Locating the shear strain between [1-100] and [0001] that sets the minimum direct gap of Al5InN6 (P-3m1)

Calculations with r2SCANh in VASP 6.6.1 were used to find the shear strain between [1-100] and [0001] at which Al5InN6 (P-3m1) has a minimum direct gap of 4.825 eV, within 0.008 eV. Structural relaxation was carried out earlier with a separate method, LDA. Only the settings 0, +1.8, +3.6 and +5.4 % can be computed.

We started at 0 % and obtained 4.911 eV.
The search began at an extreme setting. That run gave a value above the target. All remaining candidates therefore lie on one side. The next run, at +3.6 %, gives 4.822 eV.
This lies within the tolerance of the target value. No further runs are needed.